**Screening crystals of three elements for a target transverse speed of sound**

Out of 11 crystals of three elements, I wanted one whose transverse speed of sound came to 1.82 km/s within 0.10 km/s. I ran PET-MAD-S 1.6 calculations in UPET 0.3.1, one candidate after another.

The mean atomic mass of each candidate was already known and is listed below.

```
candidate         structure  mean atomic mass (u)
Sc3ZrN4               Pm-3m                 35.27
HfTiTe4                  Pc                122.79
TaMo3C4               Pm-3m                 64.61
GaInN2               P4/mmm                 53.14
Hf5SiN8                R-3m                 73.76
Hf2SiC               Pmn2_1                 99.27
CdPb5Te6               C2/m                159.50
LiSrH3     cubic perovskite                 19.52
InCuSe2               P-4m2                 84.08
Ga4As3P                Pmm2                 66.83
NbMoN2                P-31m                 54.22
```

Earlier results for crystals of three elements showed that those with a higher mean atomic mass mostly had a lower transverse speed of sound, so I used that to guide the choice.

The search began with CdPb5Te6, for which I got 1.54 km/s. Since the value was too low, I went for HfTiTe4, with a lower mean atomic mass of 122.79 u. It came out at 1.85 km/s. With this crystal inside the tolerance, the search was complete after two runs.